# Crystals that contain potassium selected by their net spin moment per atom

Using PBE in FLEUR, we calculate the net spin moment per atom of 10 crystals that contain potassium one at a time until one reaches 0.26 μB, within 0.02 μB. The geometries were taken from an earlier relaxation with PBEsol.

Earlier calculations provide the density of states near the Fermi level for all of the candidates, summarised in the table that follows.

| candidate | structure | DOS within 0.2 eV of the Fermi level (states/eV per atom) |
|---|---|---|
| KFe2As2 | I4/mmm | 0.813 |
| KNdTe2 | R-3m | 1.266 |
| KErH2 | P-3m1 | 3.260 |
| KCoF3 | cubic perovskite | 0.922 |
| KTiPI | R3m | 0.551 |
| KVSe2 | R3m | 1.063 |
| Rb2KVF6 | Fm-3m | 0.756 |
| KSmO2 | P6_3/mmc | 1.297 |
| KTiPBr | R3m | 0.497 |
| KTiSe2 | R3m | 0.450 |

Among crystals that contain potassium, a higher density of states near the Fermi level has mostly gone together with a larger net spin moment per atom in earlier results, and the search makes use of this.

1. A first calculation on KVSe2 yields 0.50 μB.
2. This is too high, so a crystal with a lower density of states near the Fermi level is chosen next: KTiSe2, with a density of states near the Fermi level of 0.450 states/eV per atom. It gives 0.23 μB.
3. The last two results, joined by a straight line, point to a density of states near the Fermi level of about 0.518 states/eV per atom. We take KTiPBr, whose density of states near the Fermi level of 0.497 states/eV per atom is closest, and obtain 0.25 μB.

The search thus ends with this crystal, which matches the target of 0.26 μB within the tolerance. In total it took three runs.